The aim here is to find the pressure at which LuTaO4 (P-4m2) has a volume per atom of 10.902 Å³, within 0.030 Å³. The calculations use PET-OMat-S in UPET. Keep in mind that results exist only at 0, 3, 6 and 12 GPa.

A first calculation at 0 GPa comes out at 11.249 Å³. So far the result is too high. We know that pressure lowers the volume per atom, so the search moves to 3 GPa. That run gives 11.064 Å³. A linear estimate from the last two runs points to about 5.6 GPa. We use 6 GPa, the closest setting available, and get 10.897 Å³. That counts as a match for the target, and the search ends here after three runs.